Here the pressure serves as the setting to be tuned. The goal is an effective hole mass of 2.802 mₑ for CO2 (Cmce), within 0.030 mₑ, as calculated with LDA in GPAW 26.7.0. The crystal structures had been relaxed with HSE06+D3 before these calculations. The calculations are available only at the following settings: 0, 0.5, 1 and 2 GPa.

The search begins at 0 GPa, which gives 3.224 mₑ. The first run was made at an extreme setting. Its result was too high. This left only the settings on one side as candidates. The next choice was 1 GPa, which gave 2.788 mₑ. This value is within the tolerance. The search ends after two runs. Between the runs, the value 2.802 mₑ is crossed at about 0.968 GPa, according to interpolation.